Here the lattice parameter c of Ge2CO6 (C222) should come out at 5.586 Å, within 0.004 Å. The unknown is the pressure. We search for it with PET-OMat-S+D3(BJ) runs in UPET 0.3.1. We can only run the calculations at 0, 2.5, 5 and 7.5 GPa.

A first calculation at 0 GPa gives 5.554 Å. The first setting was the outermost one available. Its value was too low. So the remaining choices all lie on one side. We try 2.5 GPa next and obtain 5.559 Å. Closer, but not there yet. Going further, to 5 GPa, gives 5.578 Å. We have not gone far enough. The next run is at 7.5 GPa, a step further on. It returns 5.598 Å. Settings 5 GPa and 7.5 GPa sit next to each other. Their results lie either side of 5.586 Å. Neither falls within the tolerance. The best available is 5 GPa, at 5.578 Å. Drawing a line between the two results gives about 6.0 GPa.